Searching crystals that contain palladium for a given maximum lasting d-shell moment

The question: which of 11 crystals that contain palladium has a maximum lasting d-shell moment of 0.10 μB, within 0.02 μB? We calculate the maximum lasting d-shell moment with PBEsol+DMFT in w2dynamics, one candidate at a time. The crystal structures had been relaxed beforehand, using r2SCAN. DMFT describes the paramagnet at 600 K. Earlier calculations give us the maximum instantaneous d-shell moment of every candidate, listed below.

| candidate | max. instantaneous moment of a d shell (μB) |
|---|---|
| Ni3Pd (Cu3Au type) | 1.05 |
| TaPd8 (I4/mmm) | 0.73 |
| Pd3Sn (Cu3Au type) | 0.67 |
| PdPt (R-3m) | 0.74 |
| ZrPdSi (P-62m) | 0.79 |
| NiPdGe2 (P2_1/m) | 0.99 |
| NiCuPd2Sn4 (C2/m) | 0.96 |
| Co3PdSi3Ge (R3) | 1.34 |
| TaPd (P4/nmm) | 0.82 |
| PdTeSe (P3m1) | 0.87 |
| MnCo5Pd2 (I4/mmm) | 3.81 |

Among crystals that contain palladium, a larger maximum instantaneous d-shell moment mostly goes with a larger maximum lasting d-shell moment, according to earlier results. That helps us pick the next candidate. First up is Pd3Sn, with a maximum lasting d-shell moment of 0.02 μB. Below the target, so we choose PdPt, whose maximum instantaneous d-shell moment of 0.74 μB is larger, and obtain 0.10 μB. PdPt meets the target with 0.10 μB, after two runs in total.